**Value of the share of Se replaced by S for a chosen lattice parameter c in Bi2Se3 (Pnma)**

The task is to find the share of Se replaced by S at which Bi2Se3 (Pnma) has a lattice parameter c of 11.289 Å, within 0.020 Å, using PBEsol in the unnamed plane-wave code. Calculations are available only at the following settings: 0, 33.3, 66.7, 83.3 and 100 %.

Starting at 100 %, the value comes out as 10.935 Å. Because the first setting lay at the limit of the range and the value came out too low, only one side is left to search. The run at 66.7 % gives 11.028 Å.

The change was in the right direction but too small. Going on to 0 % gives 11.398 Å. A straight line through the two latest runs gives about 20 %. Rounded to the nearest setting, 33.3 %, the run yields 11.281 Å. The value falls inside the tolerance around the target, 11.289 Å, and the search ends.